We require the share of Y replaced by Ti that brings the Young's modulus of YN (rock salt) to 290.63 GPa (tolerance 6.00 GPa). Runs were made with UPET at the PET-OMAD-S level. Calculations can only be run at the following settings: 0, 25, 75 and 100 %.

A first calculation at 75 % yields 406.31 GPa. The value is above the target. With only one point the direction is unknown, so we tried 25 %, which gives 329.05 GPa. On a linear estimate the target lies at roughly 0 %, so the next run was at 0 %. It gives 289.11 GPa. That lies within tolerance, and no further runs are needed.